Screening films with (010) faces for a target ionisation energy

The question is which of 12 films with (010) faces has an ionisation energy of 6.77 eV, within 0.10 eV. We calculate the ionisation energy with rSCAN in VASP, one candidate at a time. The crystal structures were relaxed beforehand with PBEsol, a different method from the one used for these values. Previous calculations supply the band gap of each candidate. They are summarised in the following table.

| candidate | crystal structure | film | band gap (eV) |
|---|---|---|---|
| TaVO5(010) | P2_1/m | 5.6 Å | 2.3 |
| CsInTe3(010) | P2_1/c | 19.9 Å | 1.4 |
| ZnCd3Se4(010) | Cm | 8.4 Å | 2.1 |
| HgPb3Te3Se(010) | Amm2 | 18.2 Å | 0.6 |
| Na2SO4(010) | Fddd | 7.3 Å | 5.0 |
| Al4GaAs5(010) | Imm2 | 10.1 Å | 1.1 |
| Bi2O3(010) | P2_1/c | 4.0 Å | 3.5 |
| Sc2AlIn3N6(010) | – | 10 Å, N at the surface | 0.6 |
| RbC2N3(010) | Pbcm | 9.8 Å | 4.9 |
| GeSnSb2Te3Se2(010) | Cm | 11.8 Å | 0.7 |
| HfO2(010) | P2_1/c | 10.3 Å | 2.2 |
| CsRbCu2O4(010) | Amm2 | 7.6 Å | 0.6 |

Within films with (010) faces, earlier results link a larger band gap to a higher ionisation energy in most cases. This relation shapes the choice of candidates.

Our first calculation was for Bi2O3(010). Its ionisation energy is 5.57 eV.

The result is below the target, which points to a crystal with a larger band gap. Next is Na2SO4(010) (5.0 eV), giving 6.74 eV.

With this value inside the tolerance, the search is complete and this crystal is the answer.